Using VASP 6.6.1 and PBEsol, a series of runs was performed on PdRuSi (P-62m) to locate the biaxial strain in the (0001) plane at which its maximum atomic spin moment equals 0.18 μB within 0.01 μB. Results can be obtained at -1, 0, +1 and +2 %, but not at intermediate or further settings.

At −1 %, the initial calculation yields 0.10 μB. With the first run at the outermost setting and its value too low, only settings on the opposite side are left to consider. The next run, at +1 %, gives 0.22 μB. The last two runs, joined by a straight line, point to approximately +0.3 %. At 0 %, the closest available setting, the value is 0.18 μB. The search ends at 0 %, where the value of 0.18 μB meets the target. In total, three runs were needed.